The goal is a crystal with a bulk modulus of 21.2 GPa, within 2.0 GPa, from a pool of 10 crystals with the Heusler structure. Calculations with vdW-DF-C09, run in SIESTA, check the candidates one by one.

Each candidate's volume per atom has been calculated before. The values are as follows.

```
candidate,volume per atom (Å³)
MgCdAg2,18.0
MgInAg2,18.6
MgScAg2,18.4
LiMg2Ga,18.4
LaMgAg2,22.7
MgAlAg2,16.9
LiMg2Zn,17.7
Cs2HgTe,40.5
Cs2HgS,34.0
Cs2HgSe,36.0
```

A pattern from earlier results for crystals with the Heusler structure helps here: those whose volume per atom is larger mostly have a bulk modulus that is lower.

Calculated first, Cs2HgSe yields a bulk modulus of 24.7 GPa. The value is above the target, so the next choice is Cs2HgTe, with a larger volume per atom of 40.5 Å³, and it gives 21.3 GPa. This is the crystal the search was looking for, found after two runs.